**Which of the crystals of space group Cc reaches a chosen band gap**

Among 12 crystals of space group Cc, we seek a band gap of 2.237 eV, allowing a deviation of 0.200 eV. Calculations with PBE in Quantum ESPRESSO proceed one candidate at a time. A relaxation with PBEsol precedes these calculations and fixes the crystal structures.

Before any calculation, we have the mean atomic mass of every candidate, as follows.

```
candidate    mean atomic mass (u)
Si2CSO                      23.25
Cd2PbS3                     88.03
Ge2PNO                      41.25
MgZn3Hg2Se6                 91.29
HfSiN2O                     50.12
Zn3CdHgTe5                 114.71
SnCO4                       32.45
Sr2SeSO2                    53.04
GeCO4                       24.77
GaIn2As3                    87.35
SiCO4                       17.35
ScBiO3                      60.39
```

The choice of the next candidate follows a trend seen in earlier results for crystals of space group Cc: a higher mean atomic mass mostly comes with a smaller band gap.

We begin with Sr2SeSO2, which gives 1.209 eV. The value lies below the target. We therefore choose SnCO4, with a lower mean atomic mass of 32.45 u, and obtain 2.297 eV. This crystal matches the target 2.237 eV and ends the search after two runs.